Calculations with PBEsol in VASP determine at which biaxial strain in the (0001) plane the strain normal to the plane of Ga2In2AsP3 (R3m) reaches 0.973 %, to within 0.200 %. No setting other than -3, -1.5, +1.5 and +3 % can be run.

A first calculation at −3 % returns 1.673 %.

So far the result is too high. Because a crystal that is stretched in a plane usually gets thinner across it, the search moves to −1.5 %. The result there is 0.836 %.

The value falls within the tolerance, and no further runs are needed.

Exactly 0.973 % would follow at about −1.75 %, by interpolation between the runs.